We searched among 14 crystals that contain nitrogen for one with a band gap of 3.515 eV, within 0.100 eV, calculating the band gap of one candidate at a time with PBE in GPAW. We took the crystal structures as previously relaxed with LDA.

The table below listed the candidates with their mean atomic mass, which was known before the search began.

```
candidate   structure  mean atomic mass (u)
InBN2            P3m1                    38
ScGaIn4N6        P3m1                    55
TaNbN2           Imm2                    75
TaNbW2CN3        P4mm                    87
TiN         rock salt                    31
AlB5N6             Cm                    14
Si3N4           Fd-3m                    20
TaNb2VN4         Pmm2                    59
Sc3AuN          Pm-3m                    69
Ge2SiN4            Pm                    33
NbRuN2           P2/m                    55
Os2P2NCl           Pc                    82
Sc2AlGa3N6       C2/m                    34
ZrNbN2         P4/mmm                    53
```

Among crystals that contain nitrogen, earlier results showed that the band gap was mostly smaller where the mean atomic mass was higher. The search followed this trend. The search started with ZrNbN2. Its band gap was 0.000 eV. Since the value was below the target, the search moved to a lower mean atomic mass with AlB5N6, at 14 u, which gave 4.608 eV. From the last two results, a linear estimate gave a mean atomic mass of about 23 u. Of those not yet calculated, Si3N4 was nearest at 20 u. It gave 3.473 eV. The value was close enough to 3.515 eV, and the search stopped with this crystal.